**Finding the biaxial strain in the (001) plane that gives Sr2MgWO6 (Fm-3m) the wanted minimum direct gap**

For Sr2MgWO6 (Fm-3m), we search for the biaxial strain in the (001) plane that gives a minimum direct gap of 3.26 eV, within 0.01 eV. Each run uses r2SCAN in GPAW. We pick the answer from 0, +1.2, +2.4 and +3.6 %, because those are the only settings we can run.

We begin with 0 %, which gives 3.35 eV.

We begin at the edge of the range and get a value that is too high. This leaves one direction open, so we continue with +2.4 % and obtain 3.26 eV. That is within the tolerance, so no further runs are needed.